# Finding a crystal with a chosen change in volume per atom among cadmium-doped crystals that contain phosphorus

The task is to find, among 10 cadmium-doped crystals that contain phosphorus, one with a change in volume per atom of 1.09 % (within 0.08 %). Candidates are calculated one by one using PBEsol in Quantum ESPRESSO. Here is the distance to the site's neighbours of each candidate, from earlier calculations.

| candidate | crystal structure | defect | mean distance to neighbours (Å) |
|---|---|---|---|
| BP | zinc blende | Cd-doped, cell of 54 atoms | 2.301 |
| In4As3P | P-4m2 | Cd-doped, cell of 32 atoms | 2.584 |
| GaIn2As2P | P3m1 | Cd-doped, cell of 24 atoms | 2.573 |
| MgPd5P | P4/mmm | Cd-doped, cell of 28 atoms | 2.812 |
| Al2Ga4P3N3 | P3m1 | Cd-doped, cell of 36 atoms | 2.202 |
| GaIn2P3 | P3m1 | Cd-doped, +0.5% biaxial strain in the (0001) plane, cell of 24 atoms | 2.520 |
| AlP | zinc blende | Cd-doped, cell of 32 atoms | 2.507 |
| AlGaAsP | R3m | Cd-doped, cell of 28 atoms | 2.553 |
| Al3GaAs2P2 | Cm | Cd-doped, cell of 32 atoms | 2.533 |
| Al2PN | P3m1 | Cd-doped, −2% biaxial strain in the (0001) plane, cell of 36 atoms | 2.182 |

Earlier results for cadmium-doped crystals that contain phosphorus show that those with a larger distance to the site's neighbours mostly have a smaller change in volume per atom. We use this to choose the next candidate. Candidate one is Cd-doped BP, which gives 3.20 %. The result is too high. We move to Cd-doped In4As3P, whose distance to the site's neighbours is larger at 2.584 Å, and get -0.40 %. The linear estimate is a distance to the site's neighbours of about 2.467 Å. Cd-doped AlP, whose distance to the site's neighbours is 2.507 Å, comes nearest and gives 1.08 %. This crystal meets the target, and we stop.